Task: find the share of Ru replaced by Fe at which the density of states near the Fermi level of Ti4NiRu5 (P4/mmm) reaches 0.755 states/eV per atom, within 0.006 states/eV per atom. Each trial is a PBEsol calculation in the unnamed code. You may choose from 0, 5, 10 and 20 %, and no other settings are possible.

The search begins at 20 %, which gives 0.639 states/eV per atom. Since the starting setting was an extreme one and its result came out too low, the search can only move in one direction. Trying 5 % gives 0.723 states/eV per atom. Continuing in the same direction, a run at 0 % yields 0.757 states/eV per atom. This result lies within the tolerance, and the search ends here.